## Finding the pressure that sets the minimum direct gap of SiCO4 (C2)

The question is at which pressure the minimum direct gap of SiCO4 (C2) reaches 4.711 eV, within 0.004 eV. Calculations with PBEsol in VASP answer it. Runs are available only at 0, 2.5, 5 and 7.5 GPa.

Run one is at 0 GPa and gives 4.764 eV. The starting setting was the most extreme one available. Its value exceeded the target. Settings on the far side do not exist, so the search moved the other way. With 2.5 GPa, the value is 4.748 eV.

The last two runs, joined by a straight line, point to about 8.3 GPa. The next run is at 7.5 GPa, the nearest setting. It gives 4.674 eV. A linear estimate from the last two runs puts the target near 5.0 GPa. The closest setting is 5 GPa, which gives 4.711 eV. No further runs are needed. The tolerance is met.